We search for the strain along [111] under uniaxial stress that sets the uniaxial stress of SrGe2PbO6 (Fm-3m) to -5.19 GPa within 0.50 GPa. Each run uses PBEsol in GPAW 26.7.0. Calculations are available only at -1.5, -0.75, +0.75 and +1.5 %.

Our first run uses +0.75 % and returns 2.53 GPa.

The current result is too high. It is known that more stretching needs more tensile stress. This points to -1.5 %, which yields -5.32 GPa. The search is complete after two runs, as this result lies within the tolerance.